### The biaxial strain in the (110) plane at which CaF2 (fluorite) reaches a target band gap

Which biaxial strain in the (110) plane yields a band gap of 7.31 eV (within 0.02 eV) for CaF2 (fluorite)? We answer with AM05 calculations in Elk. Before these calculations, HSE06 relaxes the crystal structures. The set of possible settings consists of -3, -1.5, 0, +1.5 and +3 % and nothing in between.

At +3 %, the first calculation yields 7.06 eV. We start at the end of the available settings, and the value comes out too low. The remaining settings all lie on one side, so we take 0 % next and find 7.32 eV. That is close enough to the target 7.31 eV, and the search ends. It takes two runs in total.